# Search of crystals that contain chromium for a wanted maximum atomic spin moment

Among 14 crystals that contain chromium, which one reaches a maximum atomic spin moment of 3.99 μB, within 0.06 μB? Candidates are calculated one by one with PBE+U in VASP 6.6.1. Based on earlier calculations, the candidates have the following volume per atom:

```
candidate     structure  volume per atom (Å³)
Ba3TaCrO7          I4mm                  15.1
Sr3CrIr2O9         Cmcm                  12.9
Cr3P2O8          P2_1/c                  12.4
MnCrCd2O5          Ima2                  12.8
VMnCrO4            C2/c                  11.5
La3CrReO9           P-1                  14.2
La4Cr2Os4O19       I222                  12.9
Ba3LaCr2O8         Amm2                  14.8
Na2Cr2B2O7       P2_1/m                  11.5
Ba5CrNi2O10      I4/mmm                  16.2
Cr2AuBiO6            R3                  12.2
RbSrCrO3           Cmce                  17.5
CsLaCrO4         P4/nmm                  16.2
BaMn3Cr4O12        Im-3                  10.8
```

For crystals that contain chromium, earlier results suggest that a larger volume per atom usually comes with a smaller maximum atomic spin moment, so the choice follows that trend. I began with La4Cr2Os4O19 and got a maximum atomic spin moment of 2.83 μB. To bring the value up, BaMn3Cr4O12 is next, as its volume per atom is smaller (10.8 Å³). The result is 3.96 μB. This crystal matches 3.99 μB within tolerance, which ends the search.